**Locating the pressure at which KBr (rock salt) reaches a target volume per atom**

At which pressure does the volume per atom of KBr (rock salt) reach 30.76 Å³, within 0.40 Å³? This is answered with PET-OMAD-S calculations in UPET. The available settings are limited to 0, 1.5, 3 and 6 GPa.

First run, at 0 GPa: 35.11 Å³. Current result: too high. Because pressure lowers the volume per atom, the search moves to 3 GPa. Result: 30.56 Å³. The target was 30.76 Å³. This result is within tolerance, and the search stops here.